Using SIESTA with LDA, we looked for the biaxial strain in the (001) plane at which Ba2TiSnO6 (P4/mmm) attains a minimum direct gap of 3.080 eV, accepting results within 0.009 eV. Runs are available at -2.25, -1.5, -0.75 and 0 % and at no other settings.

Beginning at 0 %, we find 2.898 eV. Because the first run was already at a limit of the range and came out too low, the remaining choices all fall on one side. −1.5 % was next in line and produced 3.058 eV. We are closer now but not there yet, so we went on to −2.25 % and found 3.085 eV. This is within the tolerance of the target value, so the search ends here after three runs. By interpolation between the runs, the setting for exactly 3.080 eV is about −2.111 %.